At what thickness of a film with (110) faces does the surface energy of WSiGe (I4mm) reach 2.14 J/m², to within 0.01 J/m²? This is answered with a series of PBEsol calculations in VASP. The permitted settings are fixed at 4.6, 6.9, 9.2 and 11.5 Å, and no other values can be requested.

The first run, at 6.9 Å, gives 2.20 J/m². Since the value is too high and one run gives no sense of direction, 4.6 Å is tried next. The result is 2.14 J/m². That is within the tolerance of the target value, and no further runs are needed.